# Finding the biaxial strain in the (001) plane that gives Al3GaAsP3 (Cm) a chosen volume per atom

At which biaxial strain in the (001) plane does the volume per atom of Al3GaAsP3 (Cm) reach 20.96 Å³, within 0.04 Å³? Calculations with PET-MAD-S 1.6+D3(BJ) in UPET answer this. Only the settings -1, 0, +1 and +2 % are available for runs.

The result of the first run, at 0 %, is 20.73 Å³. Here the value is too low, and stretching a crystal usually gives it more volume. This points to +1 % as the next setting, which yields 20.98 Å³. This meets the target of 20.96 Å³ within the tolerance, and no further runs are needed.